Among 9 crystals of space group Pm-3m, we look for a bulk modulus of 48 GPa within 3 GPa, computing each candidate with PBEsol in VASP.

The table below lists the mean nearest-neighbour distance of each candidate from earlier calculations.

| candidate | mean nearest-neighbour distance (Å) |
|---|---|
| SrCa3S4 | 2.868 |
| Ca3AsBr3 | 2.931 |
| BaMg3O4 | 2.377 |
| Ba4TeSe3 | 3.331 |
| Na4IBr3 | 3.028 |
| Sn3PbTe4 | 3.162 |
| SrCa3Se4 | 2.984 |
| SrCa3O4 | 2.441 |
| Sc4SbP3 | 2.705 |

Among crystals of space group Pm-3m, a larger mean nearest-neighbour distance has mostly gone together with a lower bulk modulus in earlier results, and the search makes use of this.

We start with Sc4SbP3. The calculation gives 93 GPa. The result lies above the target. We move to a larger mean nearest-neighbour distance and choose Sn3PbTe4 (3.162 Å), which yields 47 GPa. The calculation for Sn3PbTe4 gives 47 GPa, which lies within the tolerance. The search ends after two runs.